This search aims to find which of 11 crystals of four elements reaches a formation energy of -1.535 eV/atom, to within 0.050 eV/atom. The calculations use PBE in VASP, one crystal after another. For every candidate, the mean atomic mass is known in advance and given in the following table.

| candidate | structure | mean atomic mass (u) |
|---|---|---|
| SrZnPdGe2 | I-4m2 | 80.9 |
| TiSiN2O | P2_1 | 24.0 |
| YGa2InN4 | Cm | 49.9 |
| ScVSiGe | Pm | 49.2 |
| Lu2Ni3B2C4 | Cmmm | 54.2 |
| Hg3PbTe2Se2 | R3m | 152.8 |
| DyFe8NiSi2 | I4_1/amd | 60.3 |
| BaHg2SnSe4 | I222 | 121.6 |
| Nb8Co2PdSb4 | I-42m | 97.0 |
| In6SbAs4P | Pm | 95.1 |
| Tl2Ag2AsCl | Pmn2_1 | 122.5 |

Earlier results for crystals of four elements offer a useful guide: among them, a higher mean atomic mass mostly goes with a higher formation energy. That pattern shapes the choice of which candidate to try.

1. The search starts with Lu2Ni3B2C4, which gives -0.203 eV/atom.
2. The value lies above the target. A lower mean atomic mass is needed, and TiSiN2O, with 24.0 u, gives -1.707 eV/atom.
3. Since the value is below the target, the search moves to a crystal with a higher mean atomic mass, namely ScVSiGe (49.2 u), which gives -0.511 eV/atom.

The search closes here with nothing found. The results so far, read together with the rule that guided each choice, place the wanted mean atomic mass between 24.0 u and 49.2 u. No candidate left to try lies in that range, and the closest any result came was TiSiN2O's -1.707 eV/atom.